Finding the biaxial strain in the (0001) plane at which Y2MgTe4 (P-6m2) reaches a target volume per atom

For Y2MgTe4 (P-6m2), we look for the biaxial strain in the (0001) plane that gives a volume per atom of 41.6 Å³ within 0.1 Å³. Each run is a calculation with r2SCAN in VASP. The setup permits calculations at -1, 0, +1 and +2 %, and no other values can be chosen.

The first run, at 0 %, gives 40.4 Å³. It is known that stretching a crystal usually gives it more volume. With the present value too low, the search therefore continues with +2 %, and the result is 41.6 Å³. This agrees with the target of 41.6 Å³ within the tolerance, which concludes the search after two runs.